Which of 9 crystals that contain zirconium has a longitudinal speed of sound of 4.7 km/s, within 0.1 km/s? The longitudinal speed of sound is calculated with PET-OMat-S in UPET, one candidate at a time. The mean atomic mass of each candidate is already known:

\begin{tabular}{lr}
\hline
candidate & mean atomic mass (u) \\
\hline
Zr2Ta3N5 (I4/mmm) & 79.53 \\
Zr3Hf3N8 (R-3m) & 65.80 \\
ZrHfS (Imm2) & 100.59 \\
ZrFe3Mo3Sn6 (Cmm2) & 96.84 \\
LaZrHf2 (Pmm2) & 146.78 \\
ZrNb2MoN4 (P3m1) & 53.63 \\
Zr2Nb2CrC5 (R-3m) & 48.03 \\
Zr5HfN6 (C2/m) & 59.89 \\
ZrHf2MoO8 (P2) & 56.01 \\
\hline
\end{tabular}

Guide for the choice: in earlier results for crystals that contain zirconium, the longitudinal speed of sound was mostly lower where the mean atomic mass was higher.

We start with Zr5HfN6 and obtain 7.1 km/s.

Since that is too high, ZrHfS, with a higher mean atomic mass of 100.59 u, is next. Result: 4.9 km/s.

Above the target. Next is LaZrHf2, whose mean atomic mass is higher at 146.78 u, with a result of 3.4 km/s.

Outcome after three runs: no hit. The expected range for the mean atomic mass is 100.59 u to 146.78 u, and no candidate left untried lies in it. The value for ZrHfS came closest, at 4.9 km/s.